The biaxial strain in the (0001) plane at which MoN (WC type) attains an in-plane stress of 17.8 GPa, within 2.0 GPa, is sought through calculations with PBEsol in VASP. Values exist only at -3, -1.5, +1.5 and +3 %, with no intermediate settings.

The search starts at -3 %, with -23.3 GPa. It is known that more stretching needs more tensile stress. As the value obtained so far is too low, +1.5 % is chosen next and yields 9.6 GPa. A straight line through the last two runs reaches the target at about +2.6 %, and the nearest available setting, +3 %, gives 18.4 GPa. The target of 17.8 GPa is thus met within the tolerance.

The following table lists all runs in chronological order.

```
strain (%)  in-plane stress (GPa)
-3                          -23.3
1.5                           9.6
3                            18.4
```